**Biaxial strain in the (0001) plane needed for a given in-plane stress in CdI2 (P-3m1)**

The in-plane stress of CdI2 (P-3m1) is to be brought to 1.4 GPa, within 0.2 GPa, by varying the biaxial strain in the (0001) plane. Each run is a PBE+D3(BJ) calculation in VASP 6.6.1. The accessible settings are limited to -3, -1.5, +1.5 and +3 %.

Starting at +1.5 %, the result is 0.7 GPa.

+3 % is chosen next, because the value is too low and more stretching needs more tensile stress. It gives 1.4 GPa. The run at +3 % gives 1.4 GPa and meets the target. In all, two runs were needed.